At which strain along [110] under uniaxial stress does the density of ZrN (rock salt) come to 7.35 g/cm³, within 0.01 g/cm³? Calculations with PBEsol in Quantum ESPRESSO answer this. Only the settings -1, 0, +1 and +2 % can be run.

Starting at +1 %, the calculation gives 7.38 g/cm³.

Status: too high. Because stretching a crystal usually lowers its density, the search moves to +2 %, which yields 7.35 g/cm³.

The result meets the target of 7.35 g/cm³ within tolerance. The search ends after two runs.